Tuning the mean nearest-neighbour distance of MnRh2O4 (spinel) through the biaxial strain in the (001) plane

The goal is to find the biaxial strain in the (001) plane at which the mean nearest-neighbour distance of MnRh2O4 (spinel) comes to 2.0159 Å, give or take 0.0010 Å. The tool for this is PBEsol, run in VASP. The calculations could be run only at -2.4, -1.2, 0, +1.2 and +2.4 %.

A first run at 0 % returns 2.0231 Å. So far the value is too high. Physics tells us that stretching a crystal usually moves its atoms apart. That points the search toward -2.4 %. The run there gives 2.0091 Å. The last two runs define a straight line. It hits the target at roughly -1.2 %. At -1.2 %, the nearest setting, the value is 2.0153 Å. That is within the tolerance, so the search ends here.

Here are all the runs, in the order they were carried out.

| strain (%) | mean nearest-neighbour distance (Å) |
|---|---|
| 0 | 2.0231 |
| -2.4 | 2.0091 |
| -1.2 | 2.0153 |